### Searching crystals of three elements for a target elastic constant C12

We search 12 crystals of three elements for an elastic constant C12 of 236.3 GPa, with a tolerance of 4.0 GPa, calculating one candidate at a time with PBEsol in the unnamed plane-wave code. Earlier calculations give the volume per atom of each candidate, as listed in the table below.

```
candidate,structure,volume per atom (Å³)
Mg3SnO,Pm-3m,16.439
BaSnO2,P4mm,17.909
MgHgS2,I-42d,23.847
LiCo2Si,Heusler,9.847
Ga2GeS,I-42d,21.912
Cu4GeTe5,R-3m,20.607
Al2RhMo,P4/mmm,14.020
Zn2CdSe3,P6_3mc,24.195
TiTaIr2,P4/mmm,15.089
Cd2SeS,P4/mmm,20.990
Ga7Sb6As,R3m,27.696
NbCo2Ru,P4/mmm,12.504
```

Previous work on crystals of three elements shows that a larger volume per atom mostly comes with a lower elastic constant C12, which gives us a sensible order in which to try the candidates.

Our first candidate, Ga7Sb6As, gives 32.8 GPa. The value lies below the target, and the next choice is therefore NbCo2Ru, with a smaller volume per atom of 12.504 Å³. Its result is 238.5 GPa. The target of 236.3 GPa is met within the tolerance, so this is the crystal we wanted.